The task is to find, among 14 crystals that contain zirconium, one with a band gap of 3.50 eV within 0.10 eV. Candidates are calculated one by one with HSE06@PBE in GPAW. Before these calculations, the structures had been relaxed with PBEsol. The mean atomic mass of each candidate is already known:

```
candidate,structure,mean atomic mass (u)
Zr2SiGeO8,Cmmm,34.3
ZrHfN2O,Cm,62.7
Sr2ZrPbO6,P4/m,57.0
ZrSi2GeO8,I-4,29.0
ZrSeO,P-4m2,62.1
ZrSnPb2O6,P4mm,72.0
Ba2SrZr2Nb2O12,R-3m,48.6
Cs4ZrHfI7Br5,P1,116.1
Zr3Hf3N8,R-3m,65.8
BaSrZrSnO6,P4_2/mmc,53.1
ZrSn2N4,R3m,55.0
Sr2ZrHfO6,Pmm2,54.1
ZrZnO3,R3c,40.9
Ba2ZrPbO6,I4/m,66.9
```

The search is guided by a trend seen in earlier results for crystals that contain zirconium: where the mean atomic mass is higher, the band gap is mostly smaller.

Starting with Sr2ZrHfO6, the result is 5.42 eV. The result is too high. A crystal with a higher mean atomic mass follows, ZrSnPb2O6 at 72.0 u, and gives 3.50 eV. This is the crystal that was looked for, and the search stops here.